### Screening crystals of three elements for a target value of net spin moment per atom

We seek, among 11 crystals of three elements, a crystal with a net spin moment per atom of 1.088 μB to within 0.040 μB. Each candidate is calculated in turn with r2SCAN, using the unnamed code. The crystal structures used here had been relaxed beforehand with PBEsol.

For each of the candidates, the density of states near the Fermi level has been determined in previous calculations. The values are as follows.

| candidate | structure | DOS within 0.2 eV of the Fermi level (states/eV per atom) |
|---|---|---|
| ErNbO4 | I-4m2 | 0.9 |
| ThCrSe3 | Cmcm | 0.4 |
| TaRuO4 | Cmmm | 0.4 |
| Al2Co3Cu3 | R-3m | 0.7 |
| CoNi6Pt | P4/mmm | 1.1 |
| TiNbO4 | P-4m2 | 0.6 |
| Co8PdRu | P2/m | 0.8 |
| RuPbO3 | cubic perovskite | 0.3 |
| MnNi2Sn | Heusler | 0.5 |
| FeNiAu2 | P4/mmm | 0.9 |
| Na2MnN2 | P-3m1 | 0.3 |

Previous calculations on crystals of three elements indicate that the net spin moment per atom is mostly larger where the density of states near the Fermi level is higher. This relation, limited to crystals of three elements, is used to choose the next candidate.

The search starts with Co8PdRu, and the result is 1.587 μB.

Since the result exceeds the target, we turn to a lower density of states near the Fermi level and take MnNi2Sn, with 0.5 states/eV per atom, which gives 1.100 μB.

MnNi2Sn meets the target with 1.100 μB, after two runs in all.